# Screening crystals of two elements by their density

The task is to pick, from 15 crystals of two elements, one with a density of 1.75 g/cm³, allowing 0.30 g/cm³ either way. The density of each candidate is calculated with PBE in VASP, one at a time. For each candidate we already know the mean atomic mass, as the following table shows.

| candidate | mean atomic mass (u) |
|---|---|
| CdS4 (P-3m1) | 48.1 |
| Hf2H5 (P4mm) | 51.7 |
| HS (Imm2) | 16.5 |
| NaAl (CsCl type) | 25.0 |
| PbB4 (Im-3m) | 50.1 |
| GdO4 (P-43m) | 44.2 |
| LiOs2 (Immm) | 129.1 |
| RhH2 (rutile) | 35.0 |
| Ta2H5 (I4/mmm) | 52.4 |
| GaSn3 (I4/mmm) | 106.5 |
| TiTe (rock salt) | 87.7 |
| Be2Tl (P4_2/mnm) | 74.1 |
| Ga2O3 (C2/m) | 37.5 |
| Cs3N (Im-3m) | 103.2 |
| Na2Y (Immm) | 45.0 |

To choose among the candidates, we relied on a trend seen in earlier results for crystals of two elements: a higher mean atomic mass mostly goes with a higher density.

The first candidate is LiOs2, and its density comes out as 15.99 g/cm³. That lies above the target, so we move to HS, which has a lower mean atomic mass of 16.5 u. The calculation gives 1.93 g/cm³. So this is the crystal that was sought, and the search ends at this point.